The question here is at which biaxial strain in the (0001) plane the strain normal to the plane of TaWO4 (P-6m2) reaches 0.83 %, within 0.08 %. I answered it with rVV10 calculations in the unnamed plane-wave code. Runs are possible only at the following settings: -1.5, -0.75, +0.75 and +1.5 %.

The first calculation is at -0.75 %. The result is 0.40 %. So far the result is too low. Since a crystal that is stretched in a plane usually gets thinner across it, the next setting should be -1.5 %. The run with -1.5 % gives 0.79 %. This is within the tolerance. The search is complete.